The search covers 9 crystals of space group Cm that contain tellurium. Target: a band gap of 1.92 eV, within 0.04 eV. Each run is one HSE06@PBE calculation in GPAW 26.7.0 for one candidate. The crystal structures were relaxed beforehand with PBEsol. The mean atomic mass is already known for each candidate. The table lists it.

\begin{tabular}{lr}
\hline
candidate & mean atomic mass (u) \\
\hline
Mg2Cd6TeSe4S3 & 78.9 \\
Cd4Te3S & 108.1 \\
Zn3CdTe4 & 102.4 \\
MgZnCd3Te5 & 106.5 \\
Zn3CdTeSe3 & 84.1 \\
Bi2Sb2Te3S3 & 114.0 \\
Bi2Sb2Te5Se & 137.8 \\
Ca4TeSe3 & 65.6 \\
Zn3Cd3Te5S & 100.3 \\
\hline
\end{tabular}

For crystals of space group Cm that contain tellurium, a higher mean atomic mass mostly means a smaller band gap. We use this to choose the next candidate. First candidate: Zn3CdTeSe3. Result: 1.21 eV. The result is below the target. Next: a crystal with a lower mean atomic mass, namely Ca4TeSe3 (65.6 u). Result: 3.30 eV. A straight line through the last two results puts the target at a mean atomic mass of about 77.8 u. Of the remaining candidates, Mg2Cd6TeSe4S3 comes nearest (78.9 u). It gives 1.90 eV. That matches the target. The search stops here.